## Density of CoSi2 (fluorite) tuned by pressure

Goal: a density of 5.38 g/cm³ (within 0.01 g/cm³) for CoSi2 (fluorite), to be reached by adjusting the pressure. All runs used PBEsol in VASP 6.6.1. The runs were limited to 0, 3, 6 and 12 GPa. No other settings were possible.

The first run, at 6 GPa, gave 5.25 g/cm³. Result too low. Because pressure raises the density, the search moved to 12 GPa, which returned 5.38 g/cm³. This result was close enough to the target of 5.38 g/cm³, within the tolerance, and the search was finished.